Here is how I searched the 13 lead-doped crystals for one with a substitution energy of 6.262 eV, to within 0.300 eV. Each substitution energy was calculated separately with PBEsol in the unnamed code. The table below lists the change in volume per atom of each candidate, taken from earlier calculations.

```
candidate   crystal structure                                                               defect  change in volume (%)
Ti2O3                    R-3c                                           Pb-doped, cell of 40 atoms                  3.00
ZnGeAs2                 I-42d                                           Pb-doped, cell of 40 atoms                  1.65
Ti3AlC                  Pm-3m                                           Pb-doped, cell of 40 atoms                  0.74
ScN               zinc blende                                           Pb-doped, cell of 32 atoms                  2.04
MgPt5P                 P4/mmm                                           Pb-doped, cell of 28 atoms                  1.81
Ta3NbC4                  Cmmm                                           Pb-doped, cell of 32 atoms                  2.48
Ag6Au7                   R-3m                                           Pb-doped, cell of 52 atoms                  1.01
YSc2InN4               I4/mmm                                           Pb-doped, cell of 32 atoms                  2.28
AlIn3P4                 P-42m  Pb-doped, −2.4% biaxial strain in the (001) plane, cell of 32 atoms                  1.98
AlAgTe2                 I-42d                                           Pb-doped, cell of 32 atoms                  3.27
In3AgP2Te2              P-4m2                                           Pb-doped, cell of 32 atoms                  1.17
CaAl2O4                P2_1/m                                           Pb-doped, cell of 28 atoms                  7.12
W2MoSi5Ge                  Cm                                           Pb-doped, cell of 36 atoms                  2.04
```

The choice was guided by earlier results for lead-doped crystals, where those with a larger change in volume per atom mostly also have a higher substitution energy.

The search began with Pb-doped ScN, at 5.484 eV. That is too low, so next I took a crystal with a larger change in volume per atom: Pb-doped Ta3NbC4, whose change in volume per atom is 2.48 %. It gave 7.985 eV. From a straight line through the last two results I estimated a change in volume per atom of about 2.18 %, and Pb-doped YSc2InN4, at 2.28 %, was the closest one still untried. Its result was 6.280 eV. That makes this crystal the one being looked for, and the search stops here.